To find which of 13 crystals of three elements reaches a longitudinal speed of sound of 7.15 km/s within 0.20 km/s, the candidates are calculated in turn with optB88-vdW in CP2K.

Earlier calculations provide the volume per atom for every candidate, as shown in the following table.

\begin{tabular}{lrr}
\hline
candidate & structure & volume per atom (Å³) \\
\hline
ZnSiN2 & P3m1 & 10.80 \\
ZrSiTe & P4/nmm & 23.19 \\
Si7Ge4Sn3 & Cm & 24.56 \\
Cs2SnI6 & Fm-3m & 45.42 \\
LaTlS2 & R-3m & 29.55 \\
CaCdAu2 & Heusler & 21.48 \\
Cs3RbH4 & Pm-3m & 30.78 \\
Cs2HfI6 & Fm-3m & 44.40 \\
BaTiO3 & cubic perovskite & 13.09 \\
HfTiC2 & P4/mmm & 11.46 \\
InCuTe2 & I-42d & 31.95 \\
CdPbSe2 & P4/mmm & 27.62 \\
ZrPdSn & half-Heusler & 22.12 \\
\hline
\end{tabular}

Among crystals of three elements, a larger volume per atom has mostly gone with a lower longitudinal speed of sound in earlier results. This trend guides the choice of candidates.

For the first candidate, CaCdAu2, the calculation gives 2.95 km/s. Because the value is too low, the search turns to ZnSiN2, which has a smaller volume per atom (10.80 Å³). The calculation gives 7.80 km/s. By a straight line through the two latest results, the target lies near a volume per atom of 12.23 Å³. So next is HfTiC2, at 11.46 Å³: 7.26 km/s. That meets the target of 7.15 km/s within the tolerance, and the search stops after three runs.